A target effective hole mass among crystals that contain indium

Among 10 crystals that contain indium, I searched for one whose effective hole mass is 0.079 mₑ to within 0.007 mₑ. Each candidate was calculated separately with LDA in SIESTA 5.4.2.

I start from the minimum direct gap of the candidates, which earlier calculations have already determined. The values are listed below.

| candidate | structure | minimum direct gap (eV) |
|---|---|---|
| Al2Ga2InAs5 | Cm | 0.79 |
| Al2Ga2InP5 | Cm | 1.74 |
| AlGaIn2P4 | R3m | 0.84 |
| GaInS2 | P3m1 | 0.98 |
| Al2Ga2InSb5 | Cm | 0.49 |
| Ga4InAs2P3 | R3m | 0.76 |
| In2CdTe4 | I-4 | 0.70 |
| Ga4In4As3P5 | P1 | 0.55 |
| AlIn2N3 | I-4m2 | 0.73 |
| InAlN2 | R-3m | 2.23 |

For crystals that contain indium, earlier results show that a larger minimum direct gap mostly goes with a larger effective hole mass, and I choose the next candidate on that basis.

My first calculation was for Al2Ga2InP5. It gave 0.271 mₑ. To bring the value down, I picked GaInS2, with a smaller minimum direct gap (0.98 eV), and got 0.288 mₑ. For GaInS2 the value moved the wrong way, so the minimum direct gap is only a rough guide. The search continued. To bring the value down, I picked Al2Ga2InSb5, with a smaller minimum direct gap (0.49 eV), and got 0.081 mₑ. This is the crystal the search was meant to find, and no further candidates need checking.